We look for the strain along [010] under uniaxial stress that brings the density of MnFe2CoNi8 (Pmm2) to 8.73 g/cm³ (tolerance 0.01 g/cm³), calculating with PET-OMat-S in UPET 0.3.1. Settings available for runs: -2.4, -1.2, 0, +1.2 and +2.4 %. Intermediate values are not covered.

At +2.4 %, the calculation gives 8.60 g/cm³.

The current result is too low, and stretching a crystal usually lowers its density. The search therefore moves to 0 % and obtains 8.67 g/cm³.

The last two runs, joined by a straight line, point to about −2.1 %. The closest setting we can use is −2.4 %, giving 8.72 g/cm³.

With this result inside the tolerance, the search is complete.